This memo tracks a search: for YNiSb (half-Heusler), what pressure brings the density to 7.330 g/cm³ within 0.010 g/cm³? Each run uses PBEsol in VASP. Keep in mind that the calculations can only be done at 0, 1, 2 and 3 GPa.

At 0 GPa, the first result is 7.256 g/cm³. So far the result is too low. We know that pressure raises the density, so that points to 1 GPa as the next setting. It gives 7.325 g/cm³. That is inside the tolerance, so the search stops here after two runs.